Using VASP 6.6.1 with PBEsol, runs at several values of the strain along [100] under uniaxial stress are made until the uniaxial stress of Ti4CN (I-4m2) is within 0.8 GPa of -3.8 GPa. Runs are available only at the following settings: -2, -1, +1 and +2 %.

At +1 %, the starting point, the result is 3.6 GPa. So far the result is too high. It is known that more stretching needs more tensile stress, which points the search toward -1 %. That run gives -4.0 GPa. That is within the tolerance of the target, so the search ends after two runs in total.